Search among films that contain fluorine for a crystal with a prescribed minimum direct gap

The aim was to identify, among 8 films that contain fluorine, a crystal whose minimum direct gap is 4.55 eV to within 0.08 eV, with each candidate calculated in turn by r2SCAN+D3(BJ)-ATM in the unnamed plane-wave code.

Earlier calculations provide the mean nearest-neighbour distance for every candidate, as summarized below.

| candidate | crystal structure | film | mean nearest-neighbour distance (Å) |
|---|---|---|---|
| K2NaAlF6(110) | Fm-3m | 11.5 Å | 2.0213 |
| RbSbF6(11-20) | R-3 | 7.7 Å | 2.0047 |
| Li2TiF6(001) | P4_2/mnm | 4.5 Å | 1.8760 |
| SrF2(311) | fluorite | 10.6 Å | 2.3699 |
| BaZnF4(010) | Cmc2_1 | 7.3 Å | 2.0943 |
| KSrCO3F(11-20) | P-6m2 | 10.5 Å | 1.8174 |
| KF(110) | rock salt | 15.0 Å | 2.5984 |
| GaInF6(11-20) | R-3 | 10.3 Å | 1.8825 |

For films that contain fluorine, earlier results indicate that the minimum direct gap is mostly larger where the mean nearest-neighbour distance is larger. We use this to guide the choice.

For the first candidate, K2NaAlF6(110), the calculation gives 6.43 eV.

The value lies above the target, and the next candidate, KSrCO3F(11-20), has a smaller mean nearest-neighbour distance of 1.8174 Å. It yields 4.32 eV.

A linear estimate from the last two results places the target near a mean nearest-neighbour distance of 1.8396 Å. The closest remaining candidate is Li2TiF6(001), with 1.8760 Å. It gives 5.36 eV.

The search therefore concludes without finding a suitable crystal. According to the guiding rule and the values obtained so far, the mean nearest-neighbour distance of the wanted crystal should lie between 1.8174 Å and 1.8760 Å, but every untried candidate lies outside this window. The nearest value, 4.32 eV, was found for KSrCO3F(11-20).